### Screening crystals that contain iron for a target density

The task is to find, among 13 crystals that contain iron, a crystal with a density of 3.191 g/cm³, within 0.400 g/cm³. Candidates are calculated one at a time with PBEsol in VASP.

The candidates and their known mean atomic mass are as follows.

```
candidate,mean atomic mass (u)
AlFeAs2S6 (R3m),43
MnAl2FePt4 (R-3m),118
Li2FeO3 (Cmc2_1),20
FeNiB8 (C2/m),20
Fe3Co2Pd7 (P-4m2),86
FeNi2Pt (Pmma),92
MnFe6Pd (P4/mmm),62
CrFeN2 (P-4m2),34
MnFePb2O6 (P4/mmm),62
AlFe2SbO6 (R3),36
Fe2NiPt (Pmmm),91
FeCoTe2 (Imm2),92
Fe5Co3 (Im-3m),57
```

As a guide, earlier data on crystals that contain iron show that the density is mostly higher for those whose mean atomic mass is higher. Candidate 1 is FeNi2Pt, and the result is 12.782 g/cm³. With the result too high, the search turns to a lower mean atomic mass. Li2FeO3, with 20 u, gives 3.088 g/cm³. The search ends here, since this crystal meets the target within the tolerance.